Finding the biaxial strain in the (001) plane that gives NbMoN2 (Pmm2) the volume per atom we want

This example shows how to search for the biaxial strain in the (001) plane that brings the volume per atom of NbMoN2 (Pmm2) to 10.533 Å³, within 0.030 Å³. Each run is a PBE calculation in CP2K 2026.2. We are limited to a fixed set of settings here, namely -3.6, -2.4, -1.2 and 0 %, so no other values can be chosen.

At -3.6 %, the first run comes out at 10.030 Å³. At the moment the value is too low. It helps to recall that stretching a crystal usually gives it more volume. Following this, we choose -2.4 %, and the result is 10.200 Å³. Using a linear estimate based on the last two runs, the target should lie at about 0.0 %. We try 0 %, the nearest available setting, which gives 10.551 Å³. That is close enough to the target of 10.533 Å³, and we can stop.